Worked exercise: using PBEsol in VASP, determine the biaxial strain in the (010) plane for which the mean nearest-neighbour distance of GeSn3O8 (Pmmm) equals 1.9930 Å to within 0.0008 Å. Runs are available at -1, -0.5, 0, +0.5 and +1 % only, so the answer must be sought among these settings.

We begin at 0 % and obtain 1.9970 Å. It is known that stretching a crystal usually moves its atoms apart. With the present result too high, that points us towards −0.5 %, and the calculation there gives 1.9932 Å. This is within the tolerance, so the search stops here.